I search for the share of In replaced by Al that brings the lattice parameter c of GaIn3O6 (R3) to 13.3582 Å ± 0.0500 Å, calculating with PBEsol in Quantum ESPRESSO. Runs are available at 0, 33.3, 66.7 and 100 % and at no other settings.

My first run is at 100 %. It gives 13.1276 Å. My first run used the setting at one end of the range, and its result came out too low. That leaves only settings on one side, so I ran 33.3 % next, which gives 13.5761 Å. Drawing a straight line through the last two results puts the target near 66 %. At 66.7 %, the nearest setting, I obtain 13.3353 Å. This meets the target within the tolerance, which ends the search after three runs.

For reference, I give the full list of runs in the order in which they were carried out.

\begin{tabular}{lr}
\hline
share replaced (\%) & c (Å) \\
\hline
100 & 13.1276 \\
33.3 & 13.5761 \\
66.7 & 13.3353 \\
\hline
\end{tabular}